We searched 8 crystals of space group R-3 that contain oxygen for a band gap of 3.06 eV (within 0.10 eV). The band gap of each candidate was computed in turn with PW91 in ABINIT. The geometries used throughout were relaxed beforehand with PBEsol, a different method from the one used for the properties. The mean atomic mass is already known for every candidate and is listed below.

```
candidate  mean atomic mass (u)
LiBiO3                     52.8
LiNbO3                     29.6
LiTaO3                     47.2
MgCdC2O6                   25.7
CaMgC2O6                   18.4
Li8HfO6                    22.0
KSbO3                      41.8
Li8PbO6                    23.9
```

Earlier work on crystals of space group R-3 that contain oxygen shows that their mean atomic mass and band gap mostly move in opposite directions: a higher mean atomic mass tends to mean a smaller band gap. This informs our choice.

Calculating LiNbO3 first, we find a band gap of 3.99 eV.

Being above the target, this calls for a candidate with a higher mean atomic mass. KSbO3, at 41.8 u, gives 2.99 eV.

This is within the tolerance of the target value, so this crystal is the one we were looking for, found after two runs.